The question is at what biaxial strain in the (0001) plane the density of VSi2 (P6_222) equals 4.67 g/cm³, give or take 0.01 g/cm³. Each run is a PET-OMAD-S calculation in UPET. Keep in mind that runs are restricted to 0, +1, +2 and +3 %.

Run one is at 0 % and yields 4.76 g/cm³.

We are too high at the moment. Since stretching a crystal usually lowers its density, +2 % is the sensible next step. It comes out at 4.62 g/cm³.

Drawing a straight line through the last two results gives roughly +1.3 %. The nearest setting we can use is +1 %, and it gives 4.69 g/cm³.

This search comes up empty. The results for +1 % and +2 %, which are next to each other, bracket 4.67 g/cm³, but neither is within the tolerance. +1 % gets closest, at 4.69 g/cm³. A straight line between them crosses the target at roughly +1.3 %.